Using revPBE in VASP 6.6.1, we work through 12 crystals that contain oxygen, one at a time, in search of a minimum direct gap of 1.60 eV within 0.20 eV. A relaxation with PBE provides the crystal structures used here. The mean atomic mass of each candidate is already known and appears in the following table.

```json
[
  {"candidate": "InAu7O4 (C2/m)", "mean atomic mass (u)": 129.80},
  {"candidate": "SiC3O8 (P3m1)", "mean atomic mass (u)": 16.01},
  {"candidate": "La4N2O3 (P-6m2)", "mean atomic mass (u)": 70.18},
  {"candidate": "Li7InO4 (C2/m)", "mean atomic mass (u)": 18.95},
  {"candidate": "LuSc3O6 (R3)", "mean atomic mass (u)": 40.58},
  {"candidate": "NaBiO2 (C2/c)", "mean atomic mass (u)": 65.99},
  {"candidate": "LaZr2CuO6 (P4/mmm)", "mean atomic mass (u)": 48.09},
  {"candidate": "SiGe3O8 (P3m1)", "mean atomic mass (u)": 31.16},
  {"candidate": "YSc3O6 (R3)", "mean atomic mass (u)": 31.98},
  {"candidate": "InCu7O4 (C2/m)", "mean atomic mass (u)": 51.97},
  {"candidate": "AgBiO2 (C2/c)", "mean atomic mass (u)": 87.21},
  {"candidate": "Sr3ZrTi2O9 (P4/mmm)", "mean atomic mass (u)": 39.59}
]
```

The choice follows a trend from earlier results for crystals that contain oxygen: where the mean atomic mass is higher, the minimum direct gap is mostly smaller.

1. We calculate InAu7O4 first and obtain 0.65 eV.
2. The result is too low. A lower mean atomic mass points to AgBiO2, with 87.21 u, and the calculation gives 1.68 eV.

This crystal meets the target of 1.60 eV, and the search stops.